Which of 10 crystals that contain zinc has a mean nearest-neighbour distance of 2.1051 Å, within 0.0300 Å? The mean nearest-neighbour distance is calculated with SevenNet-l3i5+D3(BJ) in SevenNet, one candidate at a time. The mean atomic mass is already known for every candidate:

| candidate | mean atomic mass (u) |
|---|---|
| Zn2Hg2SeS3 (Pmm2) | 88 |
| ZnSnO2 (P2_1/m) | 54 |
| MgZn4CdTe6 (Cm) | 97 |
| ZnI2O6 (P3) | 46 |
| MgZn3S4 (Pmn2_1) | 44 |
| HfZn2PbO6 (R3) | 61 |
| ZnO (zinc blende) | 41 |
| ZnSn3O4 (I4mm) | 61 |
| InGaZnO4 (R3m) | 45 |
| Zn3In2Te6 (P3m1) | 108 |

For crystals that contain zinc, earlier results show that the mean nearest-neighbour distance is mostly larger where the mean atomic mass is higher. This helps in choosing which candidate to try. The search starts with ZnI2O6, which gives 1.8733 Å. That is too low, so the next candidate has a higher mean atomic mass: ZnSn3O4, with 61 u. It gives 2.1071 Å. This crystal meets the target, which ends the search after two runs.